A worked example: the formation energy of KLaC2O6 (Pmn2_1) as a function of the share of C replaced by Si

In this example, the question is at which share of C replaced by Si the formation energy of KLaC2O6 (Pmn2_1) reaches -2.55 eV/atom, within 0.02 eV/atom. To answer it, we run calculations with PBEsol in Quantum ESPRESSO. Before you choose, check which settings are available. The calculations exist only for 0, 25, 50, 75 and 100 %.

Starting at 100 %, the result is -2.59 eV/atom.

Because we started at an extreme setting and the result was too low, there is only one direction left to go. Next comes 75 %, which gives -2.49 eV/atom. Here no available setting hits the target. Between 75 % and 100 %, two neighbours, the results fall on either side of -2.55 eV/atom, and both miss the tolerance. The nearest result comes from 100 %: -2.59 eV/atom. A straight-line estimate puts the target at about 90 %.